Here, 11 crystals that contain silicon are candidates, and the task is to find one whose longitudinal speed of sound is 7.066 km/s, within 0.100 km/s. Longitudinal speed of sound is calculated for each in turn with MACE-MPA-0 in MACE. For every candidate, the mean atomic mass is known in advance:

```
candidate       structure  mean atomic mass (u)
ZnSiN2               P3m1                  30.4
PtMoSi       half-Heusler                 106.4
ZrSiS              P4/nmm                  50.5
La4ZrSi2O12           R-3                  47.1
TaCoSi2Ge2            R3m                  73.6
Pd6SiGe2            P-62m                  90.2
Si6SnC              P-42m                  37.4
SiGe3Sn4N8             P1                  52.1
ScTiInSiO7             P1                  31.6
Si4SnC5             I-4m2                  29.1
V3CoNi3Si              Pm                  52.0
```

In earlier results for crystals that contain silicon, crystals with a higher mean atomic mass mostly show a lower longitudinal speed of sound, and the candidates are chosen accordingly.

The first candidate is Pd6SiGe2, with a longitudinal speed of sound of 4.784 km/s. Since the result is too low, SiGe3Sn4N8 is chosen for its lower mean atomic mass (52.1 u). It gives 3.553 km/s. The result for SiGe3Sn4N8 moved away from the target, against the rule of thumb, so mean atomic mass is not all that counts. The search goes on. Since the result is too low, Si4SnC5 is chosen for its lower mean atomic mass (29.1 u). It gives 9.263 km/s. A straight line through the last two results puts the target at a mean atomic mass of about 37.9 u. Of those left, Si6SnC comes nearest (37.4 u), and it gives 5.733 km/s. From a linear estimate through the last two results, the target lies near a mean atomic mass of 34.3 u. The closest remaining candidate is ScTiInSiO7, at 31.6 u, giving 7.037 km/s. Here the result falls within the tolerance, identifying this crystal as the one looked for.